## Which of the single layers came closest to the wanted electron affinity

In this example we had 10 single layers and wanted to find one with an electron affinity of 5.4 eV, within 0.1 eV. We calculated the electron affinity with LDA in VASP, one candidate at a time. All structures had been relaxed with PBE+D3(BJ) before we ran the calculations described here.

Earlier calculations had given us the band gap for each candidate. The table below lists them.

| candidate | band gap (eV) |
|---|---|
| As2S3 | 1.89 |
| CdBiClO2 | 3.06 |
| PdPtS4 | 1.11 |
| TiSnSe4 | 0.00 |
| ZrS2 | 0.97 |
| CuI | 1.95 |
| Bi2Se2S | 0.86 |
| AuBr | 1.87 |
| MgGeBr6 | 1.46 |
| NbS2Cl2 | 1.58 |

Our choice was guided by earlier results for single layers. In those, a larger band gap had mostly come with a smaller electron affinity.

The search started with CuI. The calculation gave 3.0 eV. Too low. We moved to a crystal with a smaller band gap and chose TiSnSe4, at 0.00 eV. Its result was 5.6 eV. We were above the target. Following the rule of thumb, we tried Bi2Se2S, whose band gap of 0.86 eV is larger. The result was 5.3 eV. That was close enough, and we had found the crystal we were after.